Calculations with MACE-MPA-0 in MACE are used to identify the share of Te replaced by Sb that brings the lattice parameter a of Mg2Cd2Te3Se (C2) to 14.4219 Å, within 0.0050 Å. Only the settings 0, 5.56, 8.33 and 16.67 % are accessible to calculation.

The search begins at 8.33 %, where the result is 14.4439 Å.

The value exceeds the target, but one run gives no indication of the direction to take. A second run at 0 % gives 14.3832 Å.

According to a linear estimate from the last two runs, the target lies at about 5.3 %. The calculation is carried out at 5.56 %, the nearest available setting, and produces 14.4233 Å.

The result is therefore close enough to the target of 14.4219 Å, and the search ends after three runs.